**Finding the thickness of a film with (010) faces at which WSiGe (Pmmn) reaches a given mean nearest-neighbour distance**

At what thickness of a film with (010) faces does the mean nearest-neighbour distance of WSiGe (Pmmn) reach 2.584 Å, to within 0.002 Å? We answer this with calculations using PBE in the unnamed code. The setting cannot be varied freely here, because results can be obtained at 4, 8.1, 12.1 and 16.1 Å and at no other values.

Starting at 16.1 Å, we find 2.624 Å. With the first setting taken from one end of the range, the value it gives is too high, and so the search can only continue in one direction. Moving on to 8.1 Å, we obtain 2.609 Å. That moved towards the target without reaching it, so the next run goes on to 4 Å and yields 2.584 Å. The result is within the tolerance of the target, so we stop here, having made three runs.